Finding a target elastic constant C12 among crystals that contain sulfur

Among 15 crystals that contain sulfur, the task is to find one with an elastic constant C12 of 56.07 GPa, within 3.00 GPa. Candidates were run with PET-OMat-S in UPET, one by one. Earlier calculations give the following values of volume per atom for the candidates.

```
candidate             volume per atom (Å³)
KTaSO2 (P4mm)                         18.9
In2NiS4 (spinel)                      20.9
Ge2TeS (P4/mmm)                       24.0
GaCuS2 (I-42d)                        19.1
MgCdCu4Sn2S8 (P-42m)                  21.4
Hg2SeS (I-42d)                        28.8
Zn2BeSeS2 (P3m1)                      19.4
Zn2HgTe2S (P3m1)                      28.6
Sr2FeSO6 (Fm-3m)                      11.3
CoCuS2 (R-3m)                         13.8
ZrSeS (R3m)                           25.3
Hg2TeS (R-3m)                         25.4
Mn2NiSeS2 (P3m1)                      15.5
Zn5Cd2Te6S (R3m)                      30.0
InAgSeS (R3m)                         21.7
```

For crystals that contain sulfur, previous calculations suggest a simple rule: where the volume per atom is larger, the elastic constant C12 is mostly lower. The next candidate is picked accordingly.

First in line is CoCuS2. Its elastic constant C12 is 101.54 GPa.

Since the value is too high, the next candidate should have a larger volume per atom. That is Ge2TeS, at 24.0 Å³, and it yields 55.04 GPa.

So this is the crystal we were after, and no further candidates need checking.